We look for the strain along [100] under uniaxial stress at which SiGe3O8 (Immm) has a minimum direct gap of 4.942 eV. A deviation of up to 0.020 eV is accepted. The calculations use PBE0@PBE in GPAW. Before these calculations, the structures were relaxed with another method. That method was PBE. Runs can be carried out at -3.6, -2.4, -1.2 and 0 % and at no other settings.

The search starts at 0 %. The result is 4.502 eV.

The first run was made at a setting at one end of the range, and its value was too low, so only settings on one side remain. The next run therefore uses -2.4 %, which gives 4.797 eV.

By a linear estimate, the target lies at about -3.6 %. We take the nearest available setting, -3.6 %. The result is 4.950 eV.

The result lies within the tolerance. The search took three runs in total.